Using revPBE in VASP, the band gap of Y2GaInO6 (P-6m2) is calculated at several values of the pressure until it comes to 2.266 eV, within 0.010 eV. The calculations are limited to 0, 1.5, 3 and 6 GPa, and no other settings are possible.

Starting at 0 GPa, the value comes out as 2.147 eV.
Next run: 3 GPa, which gives 2.261 eV. It was chosen because the first run used a setting at one end of the range and gave too low a value, so all remaining candidates lie on one side.
With this, the target 2.266 eV is met within the tolerance. The search is complete.